Biaxial strain in the (001) plane as a handle on the volume per atom of CdTe (zinc blende)

The question here is which biaxial strain in the (001) plane brings the volume per atom of CdTe (zinc blende) to 34.37 Å³, with a tolerance of 0.02 Å³. The runs were done with bond-order in LAMMPS. We can run the calculations at 0, +0.5, +1 and +1.5 %, and at no other settings.

The search begins with a run at 0 %, which gives 34.09 Å³. Our value is too low. It is known that stretching a crystal usually gives it more volume. Following that, we try +1 % and obtain 34.38 Å³. The result lies within the tolerance, and the search is done after two runs.